## Finding the strain along [001] under uniaxial stress at which CuSbS2 (Pnma) reaches a chosen uniaxial stress

The aim here is to find the strain along [001] under uniaxial stress at which the uniaxial stress of CuSbS2 (Pnma) reaches −0.654 GPa, within 0.060 GPa. This is done with calculations using r2SCAN+rVV10 in the unnamed code. Calculations can only be carried out at the following settings: -1, -0.5, +0.5 and +1 %.

A first run is made at +0.5 %, and it gives 0.306 GPa. At this stage the value is too high. Since more stretching needs more tensile stress, the search moved to −1 %, and the calculation there gave −0.633 GPa. This is within the tolerance of the target, so the search ends here.